For ZnBeTeSe (P3m1), the minimum direct gap depends on the biaxial strain in the (0001) plane. This search finds the biaxial strain in the (0001) plane that gives a minimum direct gap of 1.50 eV, within 0.01 eV. The calculations are done with PBE+D3(BJ) in GPAW. Runs are possible only at the following settings: -1.5, -0.75, 0, +0.75 and +1.5 %.

Run one uses 0 %. It yields 1.45 eV. The value is too low. One run is not enough to know which way to go. A second run at +1.5 % provides this. It gives 1.37 eV.

A straight line through the last two runs reaches the target at about -0.94 %. The nearest available setting is -0.75 %. The run at -0.75 % gives 1.48 eV. The last two results define a straight line. This line meets the target at about -1.16 %. The next run uses the nearest setting, -1.5 %, and gives 1.50 eV. The result is close enough to the target. The search finishes after four runs.

The runs described above are listed below in chronological order.

| strain (%) | minimum direct gap (eV) |
|---|---|
| 0 | 1.45 |
| 1.5 | 1.37 |
| -0.75 | 1.48 |
| -1.5 | 1.50 |